# Screening of crystals of three elements for a chosen bulk modulus

The aim is to identify, among 12 crystals of three elements, one with a bulk modulus of 104.12 GPa (within 6.00 GPa), calculating candidates one after another with LDA in SIESTA. The mean nearest-neighbour distance of each candidate, known from earlier calculations, is listed in the following table.

```
candidate         structure  mean nearest-neighbour distance (Å)
GaInSb2               P-4m2                                 2.69
AlGaSe3                 R-3                                 2.51
TiTeSe                 P3m1                                 2.59
SrGeO3     cubic perovskite                                 2.05
Mg3Te2Se               P3m1                                 2.67
ZrGeO4                 Cmmm                                 1.94
ReTeS                   R3m                                 2.49
YAlN2                  R-3m                                 2.19
Ca3SnO                Pm-3m                                 2.55
AlInP2                 P3m1                                 2.40
RbMgF3     cubic perovskite                                 2.16
KAlO2                 Fd-3m                                 2.11
```

Among crystals of three elements, a larger mean nearest-neighbour distance has mostly gone with a lower bulk modulus in earlier results, and the choice of candidates follows this trend. Calculation starts with RbMgF3, which gives 89.12 GPa. Since the value falls short, a candidate with a smaller mean nearest-neighbour distance comes next. That is KAlO2 (2.11 Å), which gives 101.13 GPa. The search thus ends with this crystal, which meets the target within the tolerance.